To find the biaxial strain in the (001) plane at which the volume per atom of W2MoSi6 (C222) is 13.51 Å³, within 0.02 Å³, I ran a series of calculations with r2SCAN in the unnamed code. I should add that I can only run the calculations at -1, -0.5, 0, +0.5 and +1 % and at nothing in between.

The first setting was 0 %, with a result of 13.33 Å³. The value so far was too low, and since stretching a crystal usually gives it more volume, the next setting had to lie on the side that corrects this. I chose +1 %, which gave 13.51 Å³. Since this lies within the tolerance, the search was complete after two runs.